Find the biaxial strain in the (100) plane for which the minimum direct gap of Mg3HgO4 (Cmmm) equals 1.075 eV, within 0.005 eV. The calculations use PBE and run in ABINIT. The allowed settings are -2.25, -1.5, -0.75 and 0 %. We cannot run a calculation at any other setting.

The first run is at -0.75 %. It gives 1.103 eV. Too high. With one point we cannot tell which way to move. So we try -1.5 %. The result is 1.135 eV. Draw a straight line through the last two results. It meets the target near -0.09 %. We run at 0 %, the closest setting. The result is 1.077 eV. This meets the target of 1.075 eV within the tolerance. The search took three runs.